**Tuning the Fermi velocity of LiNiO2 (R-3m) by biaxial strain in the (0001) plane**

At which biaxial strain in the (0001) plane does the Fermi velocity of LiNiO2 (R-3m) come to 1.552 ×10⁵ m/s, within 0.005 ×10⁵ m/s? Calculations with PBE in VASP are used to answer this. Only the following settings can be computed: -1.5, -0.75, 0, +0.75 and +1.5 %.

The initial run is at -1.5 %. It gives 1.659 ×10⁵ m/s. The first run used the setting at one end of the range. Its value was too high. Only settings on one side are left, so -0.75 % is next. It gives 1.628 ×10⁵ m/s. A linear estimate based on the last two runs gives roughly +1.09 %. The next run uses +0.75 %, nearest to that, and yields 1.573 ×10⁵ m/s. Fitting a straight line to the last two results puts the target near +1.32 %. The run is made at +1.5 %, the nearest available setting, giving 1.550 ×10⁵ m/s. The run at +1.5 % gives 1.550 ×10⁵ m/s, which meets the target of 1.552 ×10⁵ m/s after four runs.

Runs described in this section are collected below in the order they were carried out.

```
strain (%)  mean Fermi velocity (×10⁵ m/s)
-1.5                                 1.659
-0.75                                1.628
0.75                                 1.573
1.5                                  1.550
```